The goal is a minimum direct gap of 0.34 eV, within 0.05 eV, and the candidates are 13 crystals that contain tin. Calculations with rev-vdW-DF2 in VASP 6.6.1 are done for one candidate at a time. Each candidate's mean atomic mass is already available and is shown in the table below.

```json
[
  {"candidate": "PbSnS2", "structure": "Pmc2_1", "mean atomic mass (u)": 97.51},
  {"candidate": "SnPb4Te4Se", "structure": "R3m", "mean atomic mass (u)": 153.69},
  {"candidate": "MgZnSnO3", "structure": "P4mm", "mean atomic mass (u)": 42.73},
  {"candidate": "V2Sn3O8", "structure": "C2", "mean atomic mass (u)": 45.08},
  {"candidate": "MgSnO2", "structure": "Aem2", "mean atomic mass (u)": 43.75},
  {"candidate": "ScSnBiTe4", "structure": "R3m", "mean atomic mass (u)": 126.15},
  {"candidate": "ZnSn7S8", "structure": "Cm", "mean atomic mass (u)": 72.05},
  {"candidate": "WSnO5", "structure": "Pmc2_1", "mean atomic mass (u)": 54.65},
  {"candidate": "GeSnBi2Te5", "structure": "R3m", "mean atomic mass (u)": 138.59},
  {"candidate": "SnPbO2", "structure": "P4/nmm", "mean atomic mass (u)": 89.48},
  {"candidate": "Sn3Se4S2", "structure": "P3m1", "mean atomic mass (u)": 81.79},
  {"candidate": "SnPbSe2", "structure": "Pmn2_1", "mean atomic mass (u)": 120.96},
  {"candidate": "ZrSnSe3S", "structure": "P3m1", "mean atomic mass (u)": 79.82}
]
```

The selection is guided by a trend seen in earlier results for crystals that contain tin: a higher mean atomic mass mostly comes with a smaller minimum direct gap.

A first calculation for Sn3Se4S2 gives a minimum direct gap of 0.81 eV.

The result is above the target. We therefore move to a crystal with a higher mean atomic mass, namely SnPbSe2 (120.96 u), which gives 0.68 eV.

Since the value is too high, the next choice is GeSnBi2Te5, with a higher mean atomic mass of 138.59 u. The result is 0.37 eV.

This is the crystal the search was looking for.